We look for the strain along [110] under uniaxial stress that brings the mean nearest-neighbour distance of AlFe3H (Pm-3m) to 1.9611 Å within 0.0010 Å, calculating with PBEsol in Quantum ESPRESSO 7.5. We can perform runs at -2.4, -1.6, -0.8 and 0 %, but at no other settings.

A first calculation at 0 % returns 1.9679 Å. The value so far is too high. Since stretching a crystal usually moves its atoms apart, the next run moves to -0.8 %, which gives 1.9616 Å. The result lies close enough to the target of 1.9611 Å, and the search stops after two runs.